Screening crystals of space group P1 that contain sulfur for a target band gap

Calculations with PBE in Quantum ESPRESSO 7.5 were run on one candidate at a time to find which of 10 crystals of space group P1 that contain sulfur had a band gap of 2.834 eV, within 0.080 eV.

The candidates and their known mean atomic mass were as follows.

| candidate | mean atomic mass (u) |
|---|---|
| GaIn3Se2S4 | 70.0 |
| BaSrLi2B6S12 | 31.3 |
| Ni4SbAsP2S4 | 51.8 |
| Ca4Zr4S7O5 | 41.5 |
| GaIn3Se3S3 | 74.7 |
| Mg2Zn2TeSeS2 | 56.3 |
| LiAuS2 | 67.0 |
| Si2GeSn3S12 | 48.3 |
| GaIn3Se5S | 84.1 |
| Ge2Se3S | 69.0 |

Earlier results for crystals of space group P1 that contain sulfur showed that those with a higher mean atomic mass mostly had a smaller band gap. This guided the choice of candidates.

Ni4SbAsP2S4 was calculated first and gave 0.000 eV. The value was too low. The search moved to a lower mean atomic mass with BaSrLi2B6S12 (31.3 u), which gave 2.815 eV. This crystal was within the tolerance of the target, and the search ended after two runs.